### A search among crystals that contain arsenic for a wanted elastic constant C44

We seek, among 11 crystals that contain arsenic, a crystal with an elastic constant C44 of 8.2 GPa. A deviation of 2.0 GPa is accepted. Each candidate is calculated separately with PET-MAD-S 1.6, using UPET. For each candidate, the mean nearest-neighbour distance has already been calculated. We collect these values here.

```
candidate	structure	mean nearest-neighbour distance (Å)
In2AsP	P-4m2	2.592
GaBAsP	P3m1	2.155
Hg3As2	Pn-3m	2.805
GaIn5SbAs5	P3m1	2.612
Al3As2P	P3m1	2.415
GaInAsP	P3m1	2.438
ZnGeAs2	I-42d	2.448
BeGeAs2	I-42d	2.306
B8Sb3As2P3	P3m1	2.061
ScAlIn4As6	P3m1	2.591
Ga5In3As4N4	P3m1	2.204
```

We draw on earlier results for crystals that contain arsenic. In these, a larger mean nearest-neighbour distance usually comes with a lower elastic constant C44. The search is guided accordingly.

1. The search starts with Ga5In3As4N4, which gives 36.0 GPa.
2. Too high. We move to a larger mean nearest-neighbour distance and select ZnGeAs2, with 2.448 Å. There the value is 51.2 GPa.
3. Against expectation, ZnGeAs2 moved away from the target. The mean nearest-neighbour distance is a useful guide, but not a complete one. We proceed. Since the result was too high, the next candidate was chosen with a larger mean nearest-neighbour distance. This was GaIn5SbAs5 (2.612 Å), which gave 22.4 GPa.
4. The value is too high. A larger mean nearest-neighbour distance is called for, so Hg3As2 comes next (2.805 Å). The result is 8.4 GPa.

With this result the target is met. The search ends here.